**Target strain normal to the plane of BaTiO3 (R3m): scan over biaxial strain in the (0001) plane**

We searched for the biaxial strain in the (0001) plane that brought the strain normal to the plane of BaTiO3 (R3m) to -0.192 %, within 0.040 %, using PBE calculations in VASP 6.6.1. Only the settings -1.6, -0.8, +0.8 and +1.6 % were accessible to the calculations.

A first run was made at -0.8 %. It gave 0.208 %.

The result was too high, and it is known that a crystal that is stretched in a plane usually gets thinner across it. The search therefore moved to +1.6 %, which gave -0.339 %.

A linear estimate from the last two runs put the target at about +0.96 %, so we ran at +0.8 %, the closest setting available. It gave -0.179 %.

This was close enough to the target, and we stopped the search at that point.